**Searching crystals of space group Pm for a wanted density**

Which of these 9 crystals of space group Pm has a density of 8.39 g/cm³, within 0.20 g/cm³? I answered this with SevenNet-0 calculations in SevenNet, one candidate after another. Below are the candidates with their known mean atomic mass.

```
candidate,mean atomic mass (u)
AlIn3N4,53
Ti3Al2Ni3,47
Mg3Zn2CdS6,42
Ni2PdPtGe4,89
HfCo2PtSi4,75
Nb2VPO10,31
CoNi7Si4Ge4,55
HfSi5N8,31
ZrTiSiGe,60
```

Earlier results for crystals of space group Pm show that those with a higher mean atomic mass mostly have a higher density. I use this to guide the choice.

I start with Mg3Zn2CdS6, which gives 3.11 g/cm³.

To bring the value up I go to a higher mean atomic mass: Ni2PdPtGe4 at 89 u gives 9.75 g/cm³.

Going by a straight line through the last two results, the target lies near a mean atomic mass of 79 u. The closest remaining candidate is HfCo2PtSi4, at 75 u, which gives 8.99 g/cm³.

The last two results define a straight line that reaches the target at a mean atomic mass of about 64 u. Of the candidates not yet calculated, ZrTiSiGe (60 u) is closest, and its result is 5.86 g/cm³.

The search did not reach 8.39 g/cm³. Based on what I have computed and on the rule behind the search, the mean atomic mass should be somewhere between 60 u and 75 u. None of the untested candidates lies in that range. My closest result is 8.99 g/cm³, which I obtained for HfCo2PtSi4.